Screening crystals of space group R3 that contain oxygen by minimum optical phonon frequency

Task: among 13 crystals of space group R3 that contain oxygen, find one with a minimum optical phonon frequency of 128.0 cm⁻¹, within 3.0 cm⁻¹. I compute one candidate at a time, using MACE-MPA-0 in MACE. The table gives the known mean atomic mass of every candidate.

```
candidate     mean atomic mass (u)
Sc2Ga3In3O12                 41.78
Al3BiO6                      38.59
AlGa2InO6                    37.72
YScGa2O6                     36.93
NaTaNbAgO6                   50.07
NaLiNb2O6                    31.17
AlFeBi2O6                    59.68
Li2ZrMoO6                    29.70
La2MgHfO6                    57.66
LiPb2BiO6                    72.63
Ti2AgSbO6                    42.14
La4Y2O9                      58.50
HfZn2SnO6                    52.40
```

Among crystals of space group R3 that contain oxygen, a higher mean atomic mass has mostly gone with a lower minimum optical phonon frequency in earlier results. This guides my choice. Starting with HfZn2SnO6: 37.6 cm⁻¹. Too low a result was obtained, and the next candidate, Li2ZrMoO6, was picked for its lower mean atomic mass of 29.70 u. Its result is 133.3 cm⁻¹. A linear estimate gives a mean atomic mass of about 30.96 u. Among the remaining candidates, NaLiNb2O6 is closest with 31.17 u. It gives 129.3 cm⁻¹. So this is the one, and I stop here.